Finding the biaxial strain in the (0001) plane that gives ZrHf2Se2S4 (P3m1) a chosen density

The density of ZrHf2Se2S4 (P3m1) depends on the biaxial strain in the (0001) plane. We look for the biaxial strain in the (0001) plane that gives 5.999 g/cm³, within 0.010 g/cm³. For this we run PBE+D3(BJ) calculations in GPAW 26.7.0. The calculations can be done only at -1, -0.5, 0, +0.5 and +1 %.

At −1 %, the first run gives 6.118 g/cm³. Our value is too high. It is known that stretching a crystal usually lowers its density. This points to 0 % as the next setting. With 0 %, the value is 6.020 g/cm³. We moved toward the target but did not reach it. We continue to +0.5 %. This gives 5.972 g/cm³. The settings 0 % and +0.5 % sit next to each other, and 5.999 g/cm³ lies between their results. The tolerance is not met by either. The nearest result is 6.020 g/cm³, from 0 %. A straight line through both results crosses 5.999 g/cm³ at about +0.22 %.

Here are all of these runs in one table. The first row is the earliest run.

```json
[
  {"strain (%)": -1, "density (g/cm³)": 6.118},
  {"strain (%)": 0, "density (g/cm³)": 6.020},
  {"strain (%)": 0.5, "density (g/cm³)": 5.972}
]
```